Here's a search through 12 crystals that contain nitrogen for a mean nearest-neighbour distance of 1.9362 Å (tolerance 0.0100 Å). Each mean nearest-neighbour distance is a SevenNet-l3i5 calculation in SevenNet 0.13.0, done one candidate at a time. The table lists the mean atomic mass of each candidate, which was known beforehand:

| candidate | mean atomic mass (u) |
|---|---|
| Ti7NbN8 (C2/m) | 33.8 |
| HfVCN (P4/mmm) | 63.9 |
| Hf2CN (P4/mmm) | 95.7 |
| Mg2SiGeN4 (Pc) | 25.7 |
| Zr3VN4 (Pm-3m) | 47.6 |
| GeSn5N8 (Pm) | 55.6 |
| YGaIn2N4 (Cm) | 55.5 |
| MgGeN2 (Pna2_1) | 31.2 |
| TaNbCN (P3m1) | 75.0 |
| Ti3InN4 (Pm-3m) | 39.3 |
| LaHfNO2 (Imma) | 72.7 |
| GaAlN2 (Pmc2_1) | 31.2 |

Looking at earlier results for crystals that contain nitrogen, those with a higher mean atomic mass tend to have a larger mean nearest-neighbour distance. I used that to pick candidates.

The first candidate is Ti3InN4, and its mean nearest-neighbour distance comes out at 2.1902 Å. That's too high, so next is a crystal with a lower mean atomic mass: Mg2SiGeN4, at 25.7 u. It gives 1.8718 Å. The value falls short, so the search moves to a higher mean atomic mass. Ti7NbN8, with 33.8 u, comes out at 2.1142 Å. Too high. Moving to a lower mean atomic mass, the next candidate is MgGeN2 (31.2 u), which gives 1.9299 Å. It's within the tolerance, so this is the one. Total: four runs.